The question is at which strain along [010] under uniaxial stress the volume per atom of MgGa2O4 (Imma) comes to 10.425 Å³ to within 0.006 Å³. It is answered by calculations with PBE in the unnamed plane-wave code. Calculations can be carried out at the following settings only: -2.4, -1.6, -0.8 and 0 %.

The first run is made at 0 % and gives 10.507 Å³.

At this stage the result is too high, and stretching a crystal usually gives it more volume. Setting −1.6 % is therefore run next. It gives 10.427 Å³.

With this result inside the tolerance, the search is concluded.